Which of the crystals of space group I4/mcm has the wanted bulk modulus?

We want to find, among 9 crystals of space group I4/mcm, a crystal with a bulk modulus of 55.1 GPa, allowing 4.0 GPa either way. The bulk modulus is calculated one candidate after another with PET-MAD-S 1.6 in UPET.

For each candidate, the formation energy has been calculated before, and we gather these values in the table below.

| candidate | formation energy (eV/atom) |
|---|---|
| Th2Ag | -0.187 |
| RuGe2 | -0.095 |
| RuSn2 | -0.087 |
| Th2Al | -0.326 |
| NaGaTe2 | -0.738 |
| Hf2Rh | -0.615 |
| Al5Cu | -0.035 |
| Th2Zn | -0.247 |
| KHCl2 | -1.434 |

Earlier results give a useful hint here. For crystals of space group I4/mcm, a higher formation energy mostly goes together with a higher bulk modulus, so we can use the formation energy of each candidate to guide the choice.

We start with Al5Cu, for which the calculation gives 92.4 GPa. This is too high, so we turn to a crystal with a lower formation energy: Th2Al, whose formation energy is -0.326 eV/atom. It gives 56.3 GPa. The result meets the condition, so this is the crystal sought, found after two runs.